Using PBEsol in GPAW, we search for the share of S replaced by Se at which the formation energy of Li2MgSnS4 (Pc) equals −1.013 eV/atom within 0.010 eV/atom. Only the settings 0, 12.5, 50, 75 and 100 % are available for runs.

At 12.5 %, the first run gives −1.047 eV/atom. This falls short of the target. To learn the direction, we run at 0 % and get −1.066 eV/atom. A straight line through the last two runs reaches the target at about 35 %. The nearest available setting, 50 %, gives −0.993 eV/atom. Neither 12.5 % nor 50 %, adjacent among the available settings, comes within tolerance of the target, although −1.013 eV/atom lies between their results. The nearer one is 50 % (−0.993 eV/atom). Interpolating linearly, the target would be reached at about 36 %.